**Work function across films that contain silicon: locating a target value**

The question is which of 12 films that contain silicon has a work function of 5.18 eV, within 0.06 eV. The work function is calculated with r2SCAN in VASP, one candidate at a time.

The table below lists the mean nearest-neighbour distance of every candidate, taken from earlier calculations.

```json
[
  {"candidate": "Sc2AlSi2(100)", "crystal structure": "P4/mbm", "film": "16.4 Å", "mean nearest-neighbour distance (Å)": 2.550},
  {"candidate": "NiRu2Si2Ge(110)", "crystal structure": "P4/mmm", "film": "8.4 Å", "mean nearest-neighbour distance (Å)": 2.441},
  {"candidate": "TiPdSi2(010)", "crystal structure": "P2_1/m", "film": "3.5 Å", "mean nearest-neighbour distance (Å)": 2.437},
  {"candidate": "ZrCuSiP(100)", "crystal structure": "P4/nmm", "film": "5.3 Å", "mean nearest-neighbour distance (Å)": 2.431},
  {"candidate": "Pt2Si(10-10)", "crystal structure": "P-62m", "film": "22.5 Å", "mean nearest-neighbour distance (Å)": 2.404},
  {"candidate": "HfSiSe(100)", "crystal structure": "P4/nmm", "film": "3.6 Å", "mean nearest-neighbour distance (Å)": 2.531},
  {"candidate": "LaRhSi3(100)", "crystal structure": "I4mm", "film": "8.5 Å", "mean nearest-neighbour distance (Å)": 2.526},
  {"candidate": "Nb2MoSi6(001)", "crystal structure": "C222", "film": "13.1 Å", "mean nearest-neighbour distance (Å)": 2.548},
  {"candidate": "Co3Ni2Si10(100)", "crystal structure": "C2/m", "film": "10.9 Å", "mean nearest-neighbour distance (Å)": 2.271},
  {"candidate": "MgIr2Si(110)", "crystal structure": "Heusler", "film": "4.2 Å", "mean nearest-neighbour distance (Å)": 2.526},
  {"candidate": "CaSi2(11-20)", "crystal structure": "R-3m", "film": "5.7 Å", "mean nearest-neighbour distance (Å)": 2.496},
  {"candidate": "YbSi(001)", "crystal structure": "Cmcm", "film": "5.8 Å", "mean nearest-neighbour distance (Å)": 2.712}
]
```

For films that contain silicon, earlier results link a larger mean nearest-neighbour distance with a smaller work function in most cases, which indicates where to look next. Calculation starts with ZrCuSiP(100), whose work function comes out at 4.72 eV. The value is too low, which points to a smaller mean nearest-neighbour distance. The next candidate, Pt2Si(10-10) at 2.404 Å, gives 5.15 eV. This is the crystal that matches 5.18 eV, found after two runs.